At which strain along [010] under uniaxial stress does the uniaxial stress of Y6GaInN8 (C2/m) come to -1.712 GPa, within 0.300 GPa? The question is addressed by calculations with MACE-MPA-0, carried out in MACE. Runs can be carried out at -1.6, -0.8, +0.8 and +1.6 %, and at no other settings.

Starting at -1.6 %, the calculation returns -3.291 GPa.

It is known that more stretching needs more tensile stress. With the current value too low, the search therefore continues at -0.8 %, where the result is -1.547 GPa. In total two runs were needed, as this result falls within the tolerance.